**Share of Al replaced by In as a route to a target lattice parameter a in Ti3AlN (Pm-3m)**

Calculations with MACE-MPA-0 in MACE serve to find the share of Al replaced by In that brings the lattice parameter a of Ti3AlN (Pm-3m) to 4.13 Å, to within 0.01 Å. Calculations are available only at 0, 25, 50, 75 and 100 %, so the answer must be chosen from these settings.

Starting at 75 % gives 4.19 Å. The value is too high so far, and the direction of change is not yet known, so 50 % is tried next. The result is 4.17 Å. From a linear estimate based on the last two runs, the target should lie near 0 %. The run at 0 %, the nearest available setting, gives 4.13 Å. The target of 4.13 Å is thereby reached within the tolerance, after three runs in total.